This search determines the strain along [110] under uniaxial stress that brings the minimum direct gap of C (diamond) to 5.47 eV, within 0.01 eV. Calculations use LDA and are performed in Elk. The crystal structures were relaxed beforehand with r2SCAN. Runs are available only at the following settings: -1.5, -1, -0.5 and 0 %.

Run 1, at -1.5 %: 5.27 eV. Run 1 was made at an extreme setting, and its result was too low. The search therefore continues on one side only, with -1 %. Result: 5.37 eV.

A straight line through the two most recent results crosses the target at approximately -0.50 %. Calculated at -0.5 %: 5.47 eV. This meets the target: at -0.5 % the value is 5.47 eV. The search used three runs.